The task is to find the pressure at which ZnCdH2F2 (Cmmm) has a lattice parameter b of 7.24 Å, to within 0.01 Å. I use optB88-vdW in SIESTA 5.4.2 for the runs. In this workflow I am limited to the settings 0, 5, 10 and 15 GPa.

The run at 0 GPa comes first and gives 7.31 Å. The value so far is too high. Since pressure usually shortens the lattice parameters, I moved to 10 GPa, which gave 7.24 Å. This result is close enough to the target of 7.24 Å, and I end the search after two runs.